**Which biaxial strain in the (0001) plane gives K2PtC2 (P-3m1) the wanted strain normal to the plane**

Goal: a strain normal to the plane of 0.065 % for K2PtC2 (P-3m1), within 0.010 %, by choice of biaxial strain in the (0001) plane. The runs are done with PBE in GPAW. Only the settings -2, -1, +1 and +2 % are available for runs.

The first run, at +1 %, gives -0.059 %. The value so far is too low. Since a crystal that is stretched in a plane usually gets thinner across it, the next run uses -2 %. It gives 0.130 %. Fitting a straight line to the last two results puts the target near -1.0 %. The run at -1 %, the nearest setting, gives 0.063 %. This falls within the tolerance. The search is complete after three runs.